We look for the shear strain ε_xy at which the band gap of GaP (zinc blende) reaches 1.23 eV, within 0.02 eV, and answer this with LDA calculations in the unnamed plane-wave code. At present the workflow accepts just the settings 0, +0.29, +0.57, +0.86, +1.14, +1.43, +1.71 and +2 %.

The first run, at 0 %, gives 1.38 eV. At the outermost setting the first run gives a value that is too high. The remaining candidates all lie on one side, and the next run, with +1.14 %, gives 1.22 eV. We meet the target of 1.23 eV at +1.14 %, with 1.22 eV. This takes two runs altogether. By interpolation, the setting for exactly 1.23 eV is about +1.069 %.